## Matching a required minimum direct gap within a set of crystals that contain indium

We are looking for a minimum direct gap of 1.17 eV, within 0.08 eV, among 13 crystals that contain indium. The minimum direct gap is calculated for one crystal at a time, with LDA in Quantum ESPRESSO. All crystal structures were first relaxed with PBE, and the calculations were then done on those structures. The candidates and their known mean atomic mass are as follows.

| candidate | mean atomic mass (u) |
|---|---|
| ScAl2InO6 (R3) | 31 |
| AlInO3 (R3c) | 38 |
| GaInO3 (C2/m) | 47 |
| Sc3InN4 (C2/m) | 38 |
| AlInP2 (R3m) | 51 |
| YInTe3 (Cc) | 117 |
| Ga3In3WO12 (R3) | 49 |
| InS (I4/mcm) | 73 |
| Sc2AlIn2N5 (Imm2) | 42 |
| Sc5InN6 (R32) | 35 |
| AlGaInN3 (P3m1) | 42 |
| YScIn2N4 (Fmmm) | 52 |
| AlInBN3 (P3m1) | 32 |

This trend holds for crystals that contain indium in earlier results: a higher mean atomic mass mostly comes with a smaller minimum direct gap. It helps us decide which candidate to try.

Our first calculation is for InS, and it gives a minimum direct gap of 0.20 eV.

This is too low, so a crystal with a lower mean atomic mass is chosen next: GaInO3, with a mean atomic mass of 47 u. It gives 1.14 eV.

This crystal meets the target, and we have found it after two runs.